Which of 14 films that contain ruthenium has a density of states near the Fermi level of 0.29 states/eV per atom, within 0.03 states/eV per atom? The density of states near the Fermi level is calculated with r2SCAN in the unnamed plane-wave code, one candidate at a time. The following values of mean nearest-neighbour distance for the candidates come from earlier calculations.

| candidate | crystal structure | film | mean nearest-neighbour distance (Å) |
|---|---|---|---|
| RuSi(110) | CsCl type | 6.1 Å | 2.4854 |
| SrRu2As2(100) | I4/mmm | 8.3 Å | 2.5730 |
| Ta5RuW4(110) | P4/mmm | 6.8 Å | 2.7122 |
| Pd2Ir7Ru5Si14(110) | – | 15 Å, Pd at the surface | 2.4482 |
| Ti4AlRu5(101) | P4/mmm | 11.9 Å | 2.5191 |
| Sc3AuRu2(101) | P4/mmm | 12.3 Å | 2.6795 |
| Al5CoRu4(110) | P4/mmm | 6.3 Å | 2.5318 |
| RuWO4(100) | Cmmm | 10.2 Å | 1.9143 |
| Pt3Ru2(10-11) | R-3m | 7.0 Å | 2.5988 |
| RuOsB4(110) | Pmm2 | 7.3 Å | 1.8915 |
| RuSn2(100) | I4/mcm | 15.9 Å | 2.7119 |
| Al4CuRu(100) | I422 | 5.9 Å | 2.4563 |
| Al3Ru4Mo(100) | I4/mmm | 8.5 Å | 2.5377 |
| V2Ru3Ge2(11-20) | R3m | 6.2 Å | 2.4653 |

Earlier results for films that contain ruthenium show that those with a larger mean nearest-neighbour distance mostly have a higher density of states near the Fermi level, and this guides the choice.

1. The first candidate is Ti4AlRu5(101), and its density of states near the Fermi level comes out as 0.35 states/eV per atom.
2. That is too high, so a crystal with a smaller mean nearest-neighbour distance comes next: V2Ru3Ge2(11-20), with 2.4653 Å. It gives 0.69 states/eV per atom.
3. V2Ru3Ge2(11-20) goes the wrong way, which shows that mean nearest-neighbour distance is not all that matters. The search continues from here. Since the value is too high, RuWO4(100) follows, with its smaller mean nearest-neighbour distance of 1.9143 Å. The result is 0.57 states/eV per atom.
4. That lies above the target. Choosing a smaller mean nearest-neighbour distance leads to RuOsB4(110), at 1.8915 Å, which gives 0.28 states/eV per atom.

It is therefore the crystal that was sought, and no further candidates need checking.